One candidate at a time, calculations with PBE in the unnamed code determine the gap between filled and empty levels until one of 8 strontium-doped crystals gives 1.0 eV within 0.1 eV. The following table gives the change in volume per atom of each candidate from earlier calculations.

| candidate | crystal structure | defect | change in volume (%) |
|---|---|---|---|
| KAlF4 | I-4m2 | Sr-doped, cell of 48 atoms | 2.522 |
| Ba2ZrHfO6 | P4/mmm | Sr-doped, cell of 40 atoms | -0.492 |
| KBa2AsBr2 | P-6m2 | Sr-doped, cell of 24 atoms | -1.297 |
| Ba3HfTi2O9 | Pmm2 | Sr-doped, cell of 30 atoms | -1.182 |
| LaYTa2O8 | C2 | Sr-doped, cell of 48 atoms | 1.866 |
| BaSb2O6 | P-31m | Sr-doped, cell of 54 atoms | -1.200 |
| KBa4Sb3O | Fmmm | Sr-doped, cell of 36 atoms | -0.724 |
| EuY2Se4 | I-42d | Sr-doped, cell of 28 atoms | 1.613 |

Among strontium-doped crystals, a larger change in volume per atom mostly goes with a smaller gap between filled and empty levels, according to earlier results. The search uses this to choose candidates. A calculation for Sr-doped KAlF4, the first candidate, gives a gap between filled and empty levels of 0.0 eV. Since the value lies below the target, the search picks Sr-doped EuY2Se4, whose change in volume per atom of 1.613 % is smaller. It gives 0.0 eV. The value is too low, so Sr-doped KBa4Sb3O, with a smaller change in volume per atom of -0.724 %, comes next and gives 1.0 eV. The search ends here, after three runs, with this crystal as the answer.